The goal is the strain along [0001] under uniaxial stress that brings the density of NaCoO2 (R-3m) to 5.175 g/cm³, within 0.010 g/cm³. We calculate with PBEsol in VASP 6.6.1. Runs exist only at the following settings: -4.5, -3, -1.5 and 0 %.

At 0 %, the first calculation yields 5.100 g/cm³. The value so far is too low. Since stretching a crystal usually lowers its density, the search moves to −3 %, which gives 5.196 g/cm³. With the target between the values at −3 % and 0 %, we try −1.5 % next. It gives 5.148 g/cm³. Between −3 % and −1.5 % the result passes the target of 5.175 g/cm³, but both values stay outside the tolerance and no further setting is available. The best result is 5.196 g/cm³, at −3 %. A straight line through the two results reaches the target at about −2.3 %.